Search over share of Mo replaced by W for a target density of states near the Fermi level of Mo (bcc)

Task: find the share of Mo replaced by W at which Mo (bcc) has a density of states near the Fermi level of 0.44 states/eV per atom (tolerance 0.01 states/eV per atom). Calculations are run with LAK in VASP 6.6.1. Runs are possible only at the following settings: 0, 25, 50, 75 and 100 %.

Starting at 75 %, a value of 0.42 states/eV per atom is found.

The value is below the target. A second run at 50 % is made to find the direction and gives 0.44 states/eV per atom.

The result lies within the tolerance of the target, so the search was ended after two runs.